# Determination of the thickness of a film with (110) faces that gives ScAlN2 (P4/mmm) a prescribed minimum direct gap

The aim is to establish the thickness of a film with (110) faces for which the minimum direct gap of ScAlN2 (P4/mmm) lies within 0.009 eV of 1.214 eV. To this end, runs at several settings were made with WC in FLEUR. The crystal structures had previously been relaxed with LDA, and these calculations were made on the relaxed structures. Calculations can be performed only at the following settings: 6.4, 8.5, 10.7 and 12.8 Å.

A first calculation at 8.5 Å yields 1.254 eV. This is too high. Since a single run does not show in which direction to proceed, a second run is made at 10.7 Å. It gives 1.208 eV. This value lies within the tolerance, so no further runs are needed.